Selecting from crystals of three elements for a required band gap

This section describes a search over 10 crystals of three elements. The target is a band gap of 0.49 eV, with a tolerance of 0.10 eV, and each band gap is computed with PBEsol+D3 in PySCF, one candidate at a time. We took the structures as relaxed with r2SCAN and did not relax them again. Below are the candidates together with their known mean atomic mass.

```
candidate  structure  mean atomic mass (u)
Cd3Se2S         P3m1                  87.9
GaCuTe2        I-42d                  97.1
Ca2AuP       Heusler                  77.0
Mg3ZnSe4       P-43m                  56.8
AgNO3            R3m                  34.0
Hg3Se2S         P3m1                 132.0
Sr2AuP       Heusler                 100.8
AlCuTe2        I-42d                  86.4
Li4Cl3F        Pm-3m                  19.1
Rb3SbBr6       Fm-3m                  85.8
```

In crystals of three elements, as earlier results show, the band gap mostly decreases as the mean atomic mass becomes higher. This served as our guide in the search.

Our first candidate, Hg3Se2S, gives a band gap of 0.00 eV.

To bring the value up, we take Sr2AuP, which has a lower mean atomic mass (100.8 u). This gives 0.44 eV.

This crystal therefore meets the requirement, which completes the search after two runs.